The biaxial strain in the (001) plane is varied until the mean nearest-neighbour distance of ZrHf2GeO8 (P2/m) comes to 1.991 Å, within 0.001 Å. The runs use r2SCAN in VASP. The available settings are -1.5, -1, -0.5 and 0 %, and no others can be run.

At -1 %, the first value is 1.993 Å. The current result is too high, and stretching a crystal usually moves its atoms apart. The search therefore continues with -1.5 %, which gives 1.990 Å. That meets the target within the tolerance, so the search finishes with two runs. An interpolation between the runs puts exactly 1.991 Å at about -1.333 %.